# Target longitudinal speed of sound within a group of crystals of space group I4_1/amd

Target: a longitudinal speed of sound of 6.29 km/s, within 0.20 km/s. Candidates: 14 crystals of space group I4_1/amd. Each is calculated in turn with MACE-MPA-0 in MACE. The table below gives the volume per atom of every candidate. These values come from earlier calculations.

```json
[
  {"candidate": "ZnAu2O4", "volume per atom (Å³)": 14.73},
  {"candidate": "BaLi4N2", "volume per atom (Å³)": 15.18},
  {"candidate": "NaLuO2", "volume per atom (Å³)": 13.00},
  {"candidate": "LaNO4", "volume per atom (Å³)": 12.69},
  {"candidate": "Si", "volume per atom (Å³)": 15.18},
  {"candidate": "CaLi4N2", "volume per atom (Å³)": 12.83},
  {"candidate": "MoB2", "volume per atom (Å³)": 8.68},
  {"candidate": "CsReS4", "volume per atom (Å³)": 34.48},
  {"candidate": "HfSiS4", "volume per atom (Å³)": 21.15},
  {"candidate": "SrLi4N2", "volume per atom (Å³)": 13.92},
  {"candidate": "TaB2", "volume per atom (Å³)": 9.10},
  {"candidate": "HfO2", "volume per atom (Å³)": 14.25},
  {"candidate": "TaBO4", "volume per atom (Å³)": 9.03},
  {"candidate": "HfGeO4", "volume per atom (Å³)": 11.86}
]
```

For crystals of space group I4_1/amd, earlier results indicate that the longitudinal speed of sound is mostly lower where the volume per atom is larger. The search uses this to decide which candidate to try. Starting with BaLi4N2 gives a longitudinal speed of sound of 4.93 km/s. The result is below the target. TaB2 has a smaller volume per atom (9.10 Å³) and is tried next. It gives 7.36 km/s. A straight line through the last two results puts the target at a volume per atom of about 11.78 Å³. Of the candidates left, HfGeO4 comes nearest, with 11.86 Å³. It gives 6.40 km/s. This crystal meets the target. Done.